At which strain along [0001] under uniaxial stress does Sc2GaIn2N5 (R3m) reach a band gap of 0.864 eV, within 0.010 eV? We determine this by PBEsol calculations with VASP. Each run must use one of the settings 0, +1, +2 and +3 %. Other settings are not available.

The starting point is 0 %, with a result of 0.934 eV. The first run used a setting at one end of the available range, and its result came out too high. Only settings on one side are left to try, so the next run uses +1 %. It gives 0.864 eV. This lies within the tolerance around the target of 0.864 eV, so the search ends after two runs.